**Search over number of layers for a chosen minimum direct gap of HfS2 (CdI2 type)**

At which number of layers does the minimum direct gap of HfS2 (CdI2 type) come to 2.42 eV, within 0.01 eV? This was determined from r2SCAN+rVV10 calculations in VASP. All structures were relaxed with PBE+D3(BJ) before these calculations were carried out. Calculations can be carried out at 1, 2, 3 and 4 layers only.

A first calculation was made at 2 layers, giving 2.37 eV.

Because the value lies below the target and the direction is unknown after one run, a run at 4 layers followed. It gives 2.22 eV.

The last step went the wrong way, so 1 layer, on the other side, is tried next. It gives 2.42 eV.

That lies within the tolerance, and no further runs were needed.